Finding the biaxial strain in the (0001) plane that gives Co2Ir (CdI2 type) a target mean nearest-neighbour distance

At what biaxial strain in the (0001) plane does Co2Ir (CdI2 type) reach a mean nearest-neighbour distance of 2.4732 Å, to within 0.0005 Å? To find out, we run PBEsol calculations in GPAW at several settings. The settings available for a run are -1, 0, +1 and +2 %, and nothing in between.

At 0 %, the first calculation comes out at 2.4826 Å. We know that stretching a crystal usually moves its atoms apart. With the current value too high, the workflow steps to -1 % and obtains 2.4732 Å. The result falls within the tolerance, which completes the search.